Here is the question. At which pressure does the volume per atom of SnPBr (P3m1) reach 26.31 Å³, within 0.08 Å³? We answer it with r2SCAN+rVV10 calculations in the unnamed plane-wave code. Nothing between the listed points is computed. The available settings are 0, 0.5, 1 and 2 GPa.

The search begins at 0 GPa, which gives 26.87 Å³. The value came out too high. What we know is that pressure lowers the volume per atom. So 1 GPa is the sensible next step. It gives 25.93 Å³. Draw a straight line through the last two runs. It hits the target at about 0.60 GPa. The nearest setting we can use is 0.5 GPa, and it gives 26.36 Å³. This meets the target 26.31 Å³ within the tolerance. No more runs are needed.